This entry seeks, among 12 crystals that contain aluminium, one with a bulk modulus of 203.07 GPa, within 6.00 GPa. The bulk modulus is calculated for one candidate at a time with PBEsol in VASP. From earlier calculations, the formation energy of every candidate is already known:

```
candidate	structure	formation energy (eV/atom)
Al2Ga2InAs5	Imm2	-0.3253
AlOs2Mo	Heusler	-0.1303
AlGa2Ag3S6	P31m	-0.5172
Al3AsP2	P-4m2	-0.5221
Al2SbP	R3m	-0.2583
Al2B2PN3	Pm	-0.8771
Ti2AlGa	Pmmm	-0.4706
YAlO3	Imma	-3.4479
AlGa2InBi2As2	Pm	-0.0723
Al3Co2Ir	P4/mmm	-0.7290
Al3InP4	I-42m	-0.4798
Al3Ga3SbAs3P2	P31m	-0.3493
```

In earlier results for crystals that contain aluminium, crystals whose formation energy is higher mostly had a lower bulk modulus. The search follows this rule within the family.

The search opens with Al3Ga3SbAs3P2, whose bulk modulus comes out as 72.19 GPa. The value is below the target. A candidate with a lower formation energy, Al2B2PN3 at -0.8771 eV/atom, gives 203.04 GPa. That value meets the target of 203.07 GPa, so this crystal is the one looked for.